This entry seeks the thickness of a film with (001) faces at which MgO (rock salt) has an electron affinity of 1.368 eV. A deviation of 0.006 eV is accepted. The runs use HSE06 in VASP. The crystal structures had been relaxed beforehand with PBEsol. The permitted settings are 4.2, 8.4, 12.6 and 16.8 Å. Runs at other settings are not possible.

Run one is at 4.2 Å. It gives 1.617 eV. The first setting tried was the outermost one available. The value it produced was too high. Only one direction is left open. The next run uses 8.4 Å and returns 1.408 eV. The value moved toward the target without reaching it. The next setting is 12.6 Å. It yields 1.366 eV. The result matches the target of 1.368 eV within the tolerance. The search stops after three runs.